The target is a longitudinal speed of sound of 3.506 km/s, within 0.100 km/s, among 9 crystals of space group I4mm. Calculations with MACE-MPA-0 in MACE were done for one candidate at a time. The following table lists the known mean atomic mass of each candidate.

```
candidate,mean atomic mass (u)
YBiTeO2,91.5
LuVHg,142.2
NiPt3Si4,94.5
HfCrAlN3,49.9
YZnPt,116.5
Al2CoRu,53.5
AlCoRu,62.3
Pt3IrSi4,111.2
HfNbVN3,60.7
```

In earlier results for crystals of space group I4mm, the mean atomic mass and the longitudinal speed of sound mostly move in opposite directions, with a higher mean atomic mass going with a lower longitudinal speed of sound, and this guided the choice. The calculation for HfCrAlN3, the first candidate, gives 6.805 km/s. As this is too high, a crystal with a higher mean atomic mass was needed, and YZnPt, at 116.5 u, gives 3.468 km/s. This lies close enough to the target of 3.506 km/s, so the search ended with this crystal after two runs.